# Pressure required for a target density in La2ScFeO6 (P4/mmm)

For La2ScFeO6 (P4/mmm), the pressure is sought at which the density equals 6.533 g/cm³ to within 0.020 g/cm³. The runs are done with PBE in VASP. Runs are available only at 0, 3, 6 and 9 GPa.

At 0 GPa, the first result is 6.318 g/cm³.

It is known that pressure raises the density. The value so far being too low, 6 GPa was chosen next and gave 6.540 g/cm³.

This lies within the tolerance of the target, so the search ends.